The volume per atom of HfTa3Si4 (Pmmm) is to reach 15.0 Å³, within 0.1 Å³, by choice of the pressure. Runs use PBEsol in the unnamed code. Runs are possible only at the following settings: 0, 5, 10 and 20 GPa.

The search starts at 0 GPa, with a result of 15.8 Å³. The value so far is too high. Since pressure lowers the volume per atom, the next run uses 5 GPa, which gives 15.3 Å³. By a straight line through the last two runs, the target lies near 8.0 GPa. At 10 GPa, the nearest available setting, the result is 15.0 Å³. This is within the tolerance. The search is complete after three runs.